This exercise finds the share of Si replaced by As giving WSi2 (I4/mmm) a lattice parameter a of 3.230 Å, within 0.002 Å. All runs are PBE calculations in VASP 6.6.1. The choice of settings is limited to 0, 5.56, 10 and 25 %.

At 25 %, the first calculation yields 3.263 Å.

The first result, taken at an end of the range, was too high. This leaves only one direction open. Running with 5.56 % gives 3.239 Å.

The last step went the right way but not far enough. The next run, at 0 %, gives 3.229 Å.

This falls within the tolerance. The search is complete after three runs.

An interpolation between the runs places exactly 3.230 Å at about 0.56 %.

All runs from this section are collected in the following table in the order they were carried out.

```json
[
  {"share replaced (%)": 25, "a (Å)": 3.263},
  {"share replaced (%)": 5.56, "a (Å)": 3.239},
  {"share replaced (%)": 0, "a (Å)": 3.229}
]
```